The question is which biaxial strain in the (001) plane gives Fe2CoRh (Cmcm) a volume per atom of 12.807 Å³, within 0.030 Å³. It was answered by calculations with PBE in VASP. Bear in mind that we can only look at -1.5, 0, +1.5 and +3 %, since those are the settings for which runs can be done here.

The first run, at 0 %, gives 12.565 Å³. The value so far is too low. Since stretching a crystal usually gives it more volume, the next setting to try is +1.5 %, which gives 12.787 Å³. That is close enough to the target of 12.807 Å³, and the search ends.